Among 8 single layers, we look for a minimum direct gap of 0.96 eV, give or take 0.06 eV. The candidates are calculated one after another using SCAN in GPAW. Earlier calculations give the mean nearest-neighbour distance of each candidate, listed below.

```
candidate  mean nearest-neighbour distance (Å)
GaS                                       2.34
CdSnSe2                                   2.62
GaSe                                      2.45
InSnBiSe4                                 2.85
InCuSe2                                   2.60
Ga2SeS                                    2.40
GaTe                                      2.55
InCuTe2                                   2.78
```

In earlier results for single layers, mean nearest-neighbour distance and minimum direct gap mostly move in opposite directions: a larger mean nearest-neighbour distance tends to mean a smaller minimum direct gap.

1. For GaSe, the first candidate, we obtain 2.54 eV.
2. We need to come down, so we try a larger mean nearest-neighbour distance: InCuTe2 at 2.78 Å, which gives 0.95 eV.

With this result within the tolerance, we have found our crystal after two runs in total.